## Screening crystals of space group R-3c for a given band gap

The question is which of 11 crystals of space group R-3c reaches a band gap of 5.4 eV, with a tolerance of 0.2 eV. mBJ calculations in VASP 6.6.1 test one candidate at a time. Before these calculations, all structures had been relaxed with PBEsol. Known for all candidates is the mean atomic mass, listed here:

```
candidate	mean atomic mass (u)
LiNO3	14
TeO3	44
AlF3	21
LaLuO3	72
Ca4PdSe6	67
CdCO3	34
LiPO3	17
In2O3	56
TaCuO3	58
TaAgO3	67
InBO3	35
```

Earlier results for crystals of space group R-3c show that those with a higher mean atomic mass mostly have a smaller band gap, and this guides the choice.

The first calculation, for In2O3, gives 3.1 eV.

The result is too low. Next is TeO3, whose mean atomic mass is lower at 44 u, and it gives 2.5 eV.

TeO3 goes the wrong way, which shows that mean atomic mass is not all that matters. The search continues from here. Since the value is too low, AlF3 follows, with its lower mean atomic mass of 21 u. The result is 11.3 eV.

By a straight line through the last two results, the target lies at a mean atomic mass of roughly 36 u. Next is InBO3 (35 u), with a result of 5.0 eV.

The last two results, joined by a straight line, suggest a mean atomic mass of about 34 u. Among the remaining crystals, CdCO3 at 34 u is closest. It gives 5.5 eV.

This crystal is the one that was looked for, so the search ends here.